### Tuning the volume per atom of HfS2 (CdI2 type) through the strain along [1-100] under uniaxial stress

At which strain along [1-100] under uniaxial stress does the volume per atom of HfS2 (CdI2 type) come to 22.503 Å³, within 0.020 Å³? Calculations with rev-vdW-DF2 in Quantum ESPRESSO 7.5 answer this. No values are stored for settings other than 0, +1, +2 and +3 %.

The search opens with a run at 0 %, which gives 22.085 Å³. It is known that stretching a crystal usually gives it more volume. With the current value too low, the next setting is +1 %, and it gives 22.224 Å³. The last two runs, joined by a straight line, point to about +3.0 %. The nearest setting available is +3 %, and it gives 22.511 Å³. This is within the tolerance, so the search ends here.